## Finding a crystal with a chosen shear modulus among crystals that contain gallium

Among 13 crystals that contain gallium, we look for a shear modulus of 89.60 GPa, within 3.00 GPa. The shear modulus of each candidate is calculated in turn, with PBEsol in the unnamed plane-wave code.

Earlier calculations provide the formation energy for all candidates, listed here.

| candidate | structure | formation energy (eV/atom) |
|---|---|---|
| Li3AlGa2O6 | C2/m | -2.29 |
| Sc3Ga2InN6 | Cm | -1.02 |
| MgGa2Te3Se | P1 | -0.51 |
| GaIn3Se4 | Cmmm | -0.42 |
| Ga3CuP2Se2 | P-4m2 | -0.42 |
| AlGa2Sb2As | C222_1 | -0.19 |
| GaIn5As2P4 | P1 | -0.22 |
| AlGaInN3 | P6_3mc | -0.59 |
| LiGaO2 | P4_12_12 | -2.06 |
| Al2GaB3Sb6 | P3m1 | 0.31 |
| Zr2GaC | P6_3/mmc | -0.80 |
| GaIn2Sb3 | I-4m2 | -0.08 |
| Al4GaAs5 | I-4 | -0.41 |

The search is guided by a trend seen in earlier results for crystals that contain gallium, where a higher formation energy mostly goes with a lower shear modulus.

The first candidate is MgGa2Te3Se, and its shear modulus comes out as 16.10 GPa. Since we are below the target, we move to a lower formation energy. The candidate is Li3AlGa2O6 (-2.29 eV/atom), and it gives 87.87 GPa. So this crystal fits the target within the tolerance, and we stop here.